Memo: number of layers needed to reach a target band gap for SnS2 (CdI2 type)

Target: a band gap of 1.49 eV for SnS2 (CdI2 type), within 0.01 eV. The setting varied is number of layers, and the band gap is calculated with PBE+D3(BJ) using VASP. Runs are available only at 1, 2, 3 and 4 layers.

First, at 2 layers: 1.51 eV.

A second point is needed to find the direction, as the value is too high. At 3 layers it is 1.48 eV. The result meets the target (1.49 eV) within tolerance. Search complete.